The task was to identify which of 12 films with (11-20) faces has an ionisation energy of 5.836 eV within 0.070 eV. The ionisation energy was computed successively for individual candidates with r2SCAN in the unnamed plane-wave code. The crystal structures had previously been relaxed with LDA. The following table gives the band gap of the candidates, taken from earlier calculations.

| candidate | crystal structure | film | band gap (eV) |
|---|---|---|---|
| In2S3(11-20) | R-3 | 6.5 Å | 2.16 |
| Hg2AsI(11-20) | R3m | 4.4 Å | 2.39 |
| MgSnN2(11-20) | R3m | 5.1 Å | 0.35 |
| Si3Ge3Sn2C2(11-20) | R3m | 3.7 Å | 0.30 |
| Ga5AsP2N2(11-20) | R3m | 3.6 Å | 2.52 |
| MgSiO3(11-20) | R-3 | 9.4 Å | 4.52 |
| MgSnTeS(11-20) | R3m | 6.1 Å | 1.71 |
| In4As3N(11-20) | R3m | 8.1 Å | 0.89 |
| Ga2AsP(11-20) | R3m | 3.9 Å | 1.94 |
| SiGe3(11-20) | R3m | 11.8 Å, H-capped | 1.15 |
| Zr2SN2(11-20) | P6_3/mmc | 3.6 Å | 1.32 |
| Al2InBSb4(11-20) | R3m | 4.2 Å | 1.50 |

For films with (11-20) faces, earlier results indicate that the ionisation energy is mostly higher where the band gap is larger. The search made use of this relation.

The first candidate, SiGe3(11-20), gives an ionisation energy of 4.509 eV. To raise the result, we selected a crystal with a larger band gap: Ga5AsP2N2(11-20), at 2.52 eV. Its calculation yields 5.874 eV. This agrees with the target of 5.836 eV within the tolerance, so this crystal is the one sought, identified after two runs.